### Finding the biaxial strain in the (001) plane that gives Al4Co2WMo (Pmm2) a chosen volume per atom

The aim is to find the biaxial strain in the (001) plane that gives Al4Co2WMo (Pmm2) a volume per atom of 13.86 Å³, to within 0.01 Å³. Runs with PBE in VASP 6.6.1 settle the question. Runs are available only at the following settings: -1, -0.5, 0, +0.5 and +1 %.

At +0.5 %, the starting point, the result is 14.01 Å³. So far the result is too high. It is known that stretching a crystal usually gives it more volume, which points the search toward 0 %. That run gives 13.94 Å³.

From a straight line through the two latest results, the target should be reached at roughly −0.57 %. At −0.5 %, the nearest setting available, the result is 13.86 Å³. That is within the tolerance of the target, so the search ends after three runs in total.